# Films with (100) faces: search by ionisation energy

Which of 12 films with (100) faces has an ionisation energy of 6.8 eV, within 0.1 eV? We calculate the ionisation energy one candidate at a time with PBE+D3(BJ) in GPAW. We take the structures from an earlier relaxation with PBE. We start from the band gap of each candidate, which earlier calculations provide. These values appear in the table below.

| candidate | crystal structure | film | band gap (eV) |
|---|---|---|---|
| ZnSiN2(100) | Pna2_1 | 7.9 Å | 2.0 |
| BiSbSe3(100) | Pnma | 5.8 Å | 1.0 |
| LiBeP(100) | P4/nmm | 3.6 Å | 1.8 |
| Li2AgSb(100) | Cmcm | 4.0 Å | 0.2 |
| Ga2SbP(100) | Pmn2_1 | 8.3 Å | 1.3 |
| BaCdSbF(100) | P4/nmm | 4.6 Å | 0.7 |
| SnO2(100) | rutile | 9.7 Å | 1.3 |
| Al2O3(100) | C2/m | 17.4 Å | 4.3 |
| Al3AsN2(100) | Imm2 | 8.2 Å | 1.5 |
| NaBiS2(100) | Fdd2 | 10.2 Å | 1.0 |
| SnSiO4(100) | P-42_1m | 9.1 Å | 1.9 |
| AlGaO3(100) | C2/m | 17.7 Å | 3.0 |

We choose candidates using a trend from earlier results for films with (100) faces: where the band gap is larger, the ionisation energy is mostly higher.

1. For NaBiS2(100), the first candidate, we get 4.9 eV.
2. The result is too low. Next comes ZnSiN2(100), whose band gap is larger at 2.0 eV, and it yields 5.6 eV.
3. Too low, so we pick AlGaO3(100), with a larger band gap of 3.0 eV, and get 6.8 eV.

This is the crystal we look for, and no further candidates are needed.